Target: ionisation energy equal to 5.97 eV within 0.03 eV, among 12 films that contain nitrogen. Method r2SCAN, code VASP 6.6.1, one candidate per run. The table lists the band gap for each candidate, from previous calculations.

```
candidate,crystal structure,film,band gap (eV)
BN(10-10),wurtzite,4.4 Å,5.1
LiGe2N3(110),Cmc2_1,14.3 Å,3.0
Al2PN(11-20),P3m1,3.5 Å,3.1
ScAl5N6(010),C2/m,8.8 Å,1.2
Ge2N2O(110),Cmc2_1,19.7 Å,2.6
Ga3AsN2(010),Cmc2_1,8.9 Å,1.5
InN(110),zinc blende,16.1 Å,0.4
Ga2PN(11-20),P3m1,7.0 Å,1.4
Ga2In2AsN3(11-20),R3m,7.1 Å,0.6
CuSi2N3(110),Cmc2_1,4.7 Å,3.0
AlGaPN(11-20),P3m1,3.5 Å,2.8
Al3InN4(010),Cm,8.0 Å,2.0
```

Among films that contain nitrogen, a larger band gap has mostly gone with a higher ionisation energy in earlier results, so the search uses that. Ga2In2AsN3(11-20) first: 5.13 eV. That is below target. Next is AlGaPN(11-20), with a larger band gap of 2.8 eV. Result: 5.79 eV. A straight line through the last two results puts the target at a band gap of about 3.4 eV. The closest remaining candidate is Al2PN(11-20) (3.1 eV), which gives 5.97 eV. This crystal meets the target within the tolerance. Total: three runs.